# Data on Si2GeN4 (Cc): biaxial strain in the (001) plane and the resulting density

Runs with GFN1-xTB in tblite are used to find the biaxial strain in the (001) plane at which Si2GeN4 (Cc) has a density of 4.14 g/cm³, to within 0.01 g/cm³. Calculations are available only at the following settings: -3, -2, -1 and 0 %.

At 0 %, the first run yields 4.03 g/cm³. It is known that stretching a crystal usually lowers its density. With the current value too low, the next run therefore uses -2 % and returns 4.13 g/cm³. The result agrees with the target of 4.14 g/cm³ within the tolerance, so the search stops here.